We search 9 crystals that contain indium for a Young's modulus of 294 GPa, within 9 GPa, with one LDA calculation in the unnamed code per candidate. Earlier calculations give the following values of formation energy for the candidates.

| candidate | formation energy (eV/atom) |
|---|---|
| YSc2In2N5 (Imm2) | −1.2599 |
| Sc2AlInN4 (Pmmm) | −1.4193 |
| InMo3S3 (P6_3/m) | −0.6331 |
| InPS4 (I-4) | −0.4691 |
| GaIn3SbP3 (R3m) | −0.1621 |
| ScInO3 (R-3) | −2.8643 |
| MgIn2O4 (spinel) | −2.1685 |
| In4As3P (P-43m) | −0.2000 |
| In4SbN3 (P-43m) | 0.1971 |

Since earlier results for crystals that contain indium show that a higher formation energy mostly goes with a lower Young's modulus, the choice follows this trend.

The search begins with In4SbN3, with a Young's modulus of 72 GPa. Since the result is too low, we turn to a lower formation energy and take Sc2AlInN4 (−1.4193 eV/atom). It gives 375 GPa. The straight line through the last two results reaches the target near a formation energy of −0.9872 eV/atom. The nearest candidate left is YSc2In2N5 (−1.2599 eV/atom), with 298 GPa. This result is within tolerance of the target, so this is the crystal sought.